### Finding the biaxial strain in the (0001) plane that gives Sb2TeSe2 (R-3m) the wanted mean nearest-neighbour distance

Using LDA in CP2K 2026.2, we look for the biaxial strain in the (0001) plane at which Sb2TeSe2 (R-3m) has a mean nearest-neighbour distance of 2.8655 Å, give or take 0.0010 Å. Calculations are only available at the following settings: -1, 0, +1 and +2 %.

To begin with, we calculate at 0 % and get 2.8745 Å. The value so far is too high. Since stretching a crystal usually moves its atoms apart, the next setting to try is -1 %, which gave 2.8650 Å. That falls within the tolerance, which finishes the search after two runs. An interpolation between the runs suggests that exactly 2.8655 Å corresponds to about -0.95 %.